For BaO (rock salt), the question is which pressure gives a band gap of 1.93 eV, to within 0.02 eV. It is answered with MN15-L calculations in VASP. Before the calculations, the structures were relaxed using r2SCAN. Calculations are restricted to 0, 2, 4 and 8 GPa, with no values in between.

At 4 GPa, the first result is 1.83 eV. This lies below the target, and one point gives no direction. A second run at 2 GPa returns 1.92 eV. That is close enough to 1.93 eV, and the search finishes here.